Using SIESTA 5.4.2 with LDA, we search for the biaxial strain in the (001) plane at which Hf2TiVN4 (Cmmm) has a maximum atomic spin moment of 0.950 μB, to within 0.010 μB. The geometries used here come from an earlier relaxation with PBEsol. Runs can be done at -1, 0, +1 and +2 %, but not at any setting in between or beyond.

The search begins at +1 %, with a result of 0.874 μB. That is too low, and one run does not show which way to go, so a second run is made at -1 %. It gives 0.724 μB. A linear estimate from the last two runs points to about +2.0 %. We use +2 %, the nearest setting we can run, and obtain 0.950 μB. That meets the target of 0.950 μB. The search is complete after three runs.